**Search among crystals of space group Pmm2 for a crystal with a given band gap**

To find a band gap of 3.31 eV within 0.09 eV among 8 crystals of space group Pmm2, candidates are calculated one at a time with PBE+U in Quantum ESPRESSO. The calculations use structures previously relaxed with PBE. The known mean atomic mass of the candidates is as follows:

```
candidate	mean atomic mass (u)
ZrTiGe2O6	38.0
SrTi2PbO6	48.7
BaSrZr2O6	50.3
CaTi2PbO6	43.9
ZnBe2CdTeSe3	70.0
Be2Cd2TeSe3	75.9
BaTi2PbO6	53.6
Ca2ZrTiO6	31.5
```

The choice uses the trend found earlier for crystals of space group Pmm2: a higher mean atomic mass mostly comes with a smaller band gap. We start with CaTi2PbO6, whose band gap comes out as 2.65 eV. Being too low, the result calls for a lower mean atomic mass. Ca2ZrTiO6, with 31.5 u, gives 3.34 eV. This crystal matches the target of 3.31 eV within tolerance and is the one sought, found after two runs.